At which biaxial strain in its plane does the maximum zone-centre phonon frequency without LO shift of NbSe2 (single layer) reach 304 cm⁻¹, within 1 cm⁻¹? I answer this question with LDA calculations in SIESTA 5.4.2. The settings at which I am able to carry out runs are -1.5, -0.75, 0, +0.75 and +1.5 %.

The first run, at 0 %, gives 295 cm⁻¹.

That is too low, and a single run does not tell me which way to go, so I make a second run at +0.75 %. It gives 289 cm⁻¹.

That moved the value away from the target, so I turn around and go to −0.75 %, which gives 299 cm⁻¹.

A straight line through the last two runs reaches the target at about −1.50 %. The nearest setting available is −1.5 %, which gives 304 cm⁻¹.

With this I have reached 304 cm⁻¹ within the tolerance, after four runs in all.

I collect every run described above in the following table, in the order in which they were made.

```
strain (%)  max. phonon at Γ, no LO shift (cm⁻¹)
0                                            295
0.75                                         289
−0.75                                        299
−1.5                                         304
```